The question here is what biaxial strain in its plane brings the band gap of NiIBr (single layer) to 0.275 eV, within 0.010 eV. Runs with PBEsol in GPAW are used to find it. Within this data set, results can only be looked up at 0, +1, +2 and +4 %.

At 0 %, the first calculation gives 0.196 eV.

The search started at one end of the available settings. That first value is too low, so the remaining candidates all lie on one side, and +1 % comes next. Its result is 0.275 eV. The result is within the tolerance, so the search stops here.